## Looking through crystals of three elements for a given elastic constant C12

So here's the problem: of 12 crystals of three elements, which one has an elastic constant C12 of 28.1 GPa, to within 4.0 GPa? We'll compute the elastic constant C12 one candidate at a time, with AM05 in SIESTA. From earlier calculations, we already know the mean nearest-neighbour distance of each candidate:

```
candidate                  mean nearest-neighbour distance (Å)
LiBiCl6 (R-3)                                           2.5623
WMoN2 (P3m1)                                            1.9842
CaIn2Te4 (I-4)                                          2.8611
MgHgS2 (R3m)                                            2.4946
SrMg2N2 (P4mm)                                          2.1669
Mg2Zn3Se5 (R3m)                                         2.4990
SrCu2S2 (I4/mmm)                                        2.5261
SrSnO3 (cubic perovskite)                               2.2161
TiSiO4 (I-4m2)                                          1.8029
LiNbO3 (R3c)                                            1.9268
MgSn2Bi2 (R-3m)                                         3.0703
Zr2BC (R-3m)                                            2.3587
```

Earlier results for crystals of three elements show that those with a larger mean nearest-neighbour distance mostly have a lower elastic constant C12. That gives us a way to choose the next candidate.

Let's begin with TiSiO4. Its elastic constant C12 is 120.0 GPa. Since that's too high, we look for a larger mean nearest-neighbour distance. For Zr2BC the mean nearest-neighbour distance is 2.3587 Å, and the result is 124.0 GPa. Against what the rule of thumb suggests, Zr2BC takes us further from the target, which shows the mean nearest-neighbour distance isn't the whole story. Since that's too high, we look for a larger mean nearest-neighbour distance. For MgSn2Bi2 the mean nearest-neighbour distance is 3.0703 Å, and the result is 31.2 GPa. This result falls within the tolerance, which makes this crystal the one being looked for.